## Uniaxial stress of ZnS (zinc blende) as a function of strain along [001] under uniaxial stress

Problem: find the strain along [001] under uniaxial stress for which the uniaxial stress of ZnS (zinc blende) equals 0.871 GPa within a tolerance of 0.100 GPa. Calculations use r2SCAN+D4 in the unnamed plane-wave code. Consider only -2, -1, +1 and +2 %, since runs at any other setting are not possible here.

The first run, at −2 %, gives −1.126 GPa. With the value too low, the next setting is chosen on the side indicated by the fact that more stretching needs more tensile stress. This is −1 %, and the result is −0.578 GPa.

A linear estimate based on the last two runs gives about +1.6 %. At +2 %, the nearest available setting, the result is 1.242 GPa. The line through the two most recent results meets the target at roughly +1.4 %. Rounded to an available setting, this is +1 %, giving 0.607 GPa. No available setting meets the tolerance. The target 0.871 GPa falls between the results for +1 % and +2 %, which are adjacent settings. The closest result is 0.607 GPa, at +1 %. A straight line between the two results gives about +1.4 % for the target.